**Adjustment of strain along [001] under uniaxial stress to set the volume per atom of BaLiF3 (cubic perovskite)**

The volume per atom of BaLiF3 (cubic perovskite) was to be brought to 12.436 Å³, within 0.009 Å³, by choice of the strain along [001] under uniaxial stress. The runs used PBEsol in VASP 6.6.1. Runs were possible only at the following settings: 0, +1, +2 and +3 %.

The search began at 0 %, which gave 12.371 Å³. The value so far was too low. Since stretching a crystal usually gives it more volume, the next run used +2 %, which gave 12.495 Å³.

The last two runs, joined by a straight line, met the target near +1.0 %. The next run used +1 %, as near as was available, and gave 12.432 Å³. With this the target was reached within the tolerance. The search took three runs in total.